**Adjusting biaxial strain in the (100) plane to set the density of AgAu (P4/mmm)**

Calculations with PBEsol in GPAW 26.7.0 were used to find the biaxial strain in the (100) plane that brings the density of AgAu (P4/mmm) to 14.79 g/cm³ within 0.01 g/cm³. Within this data set, the setting takes the values -0.5, 0, +0.5 and +1 % only.

Starting at 0 %, the calculation gives 14.96 g/cm³.

Because stretching a crystal usually lowers its density and the present value is too high, setting +1 % was taken next. It gave 14.79 g/cm³.

This meets the target within the tolerance, so the search terminates.